# Finding the pressure that gives ScAlO3 (R32) the wanted density

Here we search for the pressure that gives ScAlO3 (R32) a density of 3.94 g/cm³, within 0.01 g/cm³. Each run is a calculation with MACE-MPA-0 in MACE. We can only run the calculations at the following settings: 0, 2, 4 and 8 GPa. Values in between are not available.

The calculation at 2 GPa comes first and gives 3.90 g/cm³. So far the value is too low. Here some physics helps: pressure raises the density. Following that, we try 8 GPa and get 4.01 g/cm³. If we draw a straight line through the last two results, it hits the target at about 4.2 GPa. We run the nearest available setting, 4 GPa, and get 3.94 g/cm³. This falls within the tolerance, so the search is finished.

Here are all the runs from this walkthrough, shown in the order we ran them.

| pressure (GPa) | density (g/cm³) |
|---|---|
| 2 | 3.90 |
| 8 | 4.01 |
| 4 | 3.94 |